Here we search among 12 crystals of space group P4/mmm for a volume per atom of 31.3 Å³. A result within 0.9 Å³ counts as a match. We calculate the candidates one after another with LAK in VASP.

The table below lists the mean atomic mass of each candidate, which is already known:

<table>
<tr><th>candidate</th><th>mean atomic mass (u)</th></tr>
<tr><td>SnSb</td><td>120.23</td></tr>
<tr><td>TaMoC2</td><td>75.23</td></tr>
<tr><td>ScAlN2</td><td>24.99</td></tr>
<tr><td>LiTiO2</td><td>21.70</td></tr>
<tr><td>SrCa2AsBr3</td><td>68.92</td></tr>
<tr><td>TiNiSi2</td><td>40.68</td></tr>
<tr><td>Sr2SeS</td><td>71.57</td></tr>
<tr><td>TiVCN</td><td>31.21</td></tr>
<tr><td>SrRu2PbO6</td><td>59.30</td></tr>
<tr><td>Ba2LaTaO6</td><td>69.05</td></tr>
<tr><td>MgIn</td><td>69.56</td></tr>
<tr><td>CoNiSi4</td><td>38.33</td></tr>
</table>

Earlier calculations on crystals of space group P4/mmm show a trend that guides our choice: crystals of this kind with a higher mean atomic mass mostly have a larger volume per atom. We begin the search with Ba2LaTaO6. The result is 17.1 Å³. Too low, so next comes SnSb with a higher mean atomic mass of 120.23 u, giving 31.2 Å³. Because this result is within the tolerance, this crystal is the one we were looking for.